Question: which biaxial strain in the (001) plane brings the in-plane stress of NbWMo2 (P2/m) to -7.04 GPa, within 0.70 GPa? We use PET-OMat-S calculations in UPET to find out. Only the settings -2, -1, +1 and +2 % can be used for the runs.

The search starts at +1 %, with a result of 3.45 GPa. With -1 % we get -3.51 GPa. We chose this setting because the last value was too high and more stretching needs more tensile stress. A linear estimate from the last two runs gives about -2.0 %. The nearest setting available is -2 %. There we get -7.27 GPa. The result is within the tolerance. The search is done.

The following table gives each run from the steps above, in the order they were made.

| strain (%) | in-plane stress (GPa) |
|---|---|
| 1 | 3.45 |
| -1 | -3.51 |
| -2 | -7.27 |